## Screening crystals that contain germanium for a target formation energy

One candidate at a time, the formation energy of 15 crystals that contain germanium is calculated with PBE in CP2K until one comes to -1.9517 eV/atom within 0.0900 eV/atom.

Earlier calculations give the following volume per atom for each candidate.

| candidate | structure | volume per atom (Å³) |
|---|---|---|
| ZrCo5RuGe6 | Cmm2 | 13.872 |
| ZnCdGe2O6 | R3 | 11.321 |
| Ta3Ge2PbC2 | Cmm2 | 20.357 |
| Ge3C | P6_3mc | 17.917 |
| MgGe2O5 | Cmcm | 11.268 |
| Si3Ge2C | P3m1 | 17.972 |
| Ge4Te2SeS | Pmm2 | 25.393 |
| Si3Ge4Pb | Amm2 | 24.582 |
| Ti2W2Si3Ge | Pm | 15.277 |
| GeSn | NiAs type | 25.868 |
| TiNiGe | Pnma | 14.143 |
| Si2Ge3Sn2C | Pmm2 | 22.224 |
| Ge4SeS3 | C2/m | 20.856 |
| Si4GeSn2PbC4 | Cm | 17.920 |
| HfSiGePbO8 | P2 | 11.022 |

For crystals that contain germanium, earlier data link a larger volume per atom to a higher formation energy in most cases, and this steers the selection.

First comes ZnCdGe2O6. Its formation energy is -1.4161 eV/atom. The last result is too high, so a crystal with a smaller volume per atom comes next: HfSiGePbO8, at 11.022 Å³. It gives -1.9702 eV/atom. Close enough to -1.9517 eV/atom, so this crystal is the one looked for.